## On the choice of biaxial strain in the (001) plane for a specified density in MnGa2Se4 (I-42m)

This section determines, by calculation with SevenNet-0 in SevenNet 0.13.0, the biaxial strain in the (001) plane that gives MnGa2Se4 (I-42m) a density of 4.737 g/cm³ to within 0.005 g/cm³. At settings other than -2.4, -1.6, -0.8 and 0 %, no runs could be done.

A first run is made at -1.6 %. It gives 4.807 g/cm³. The current result is too high, and stretching a crystal usually lowers its density. This fixes the side on which the next setting is chosen. At -0.8 % the calculation gives 4.771 g/cm³. A straight line fitted through the two latest points meets the target near -0.04 %. The closest setting available, 0 %, yields 4.738 g/cm³. The result therefore agrees with the target of 4.737 g/cm³ within the tolerance, and no further run is needed.

Each of the runs discussed above appears in the table below, in order of execution.

| strain (%) | density (g/cm³) |
|---|---|
| -1.6 | 4.807 |
| -0.8 | 4.771 |
| 0 | 4.738 |